Goal: a minimum direct gap of 1.38 eV for HfPbSO2 (P4/mmm), within 0.01 eV, by choosing the pressure. Method: PBE, run in FLEUR MaX-R8.1. The atomic positions and cells had already been relaxed with LDA. Runs are available only at 0, 3, 6, 9 and 12 GPa.

The search starts at 6 GPa, which gives 1.27 eV. This value is too low. One run does not show which way to go. So a second run is made at 0 GPa, and it gives 1.38 eV. This falls within the tolerance. No further runs are needed.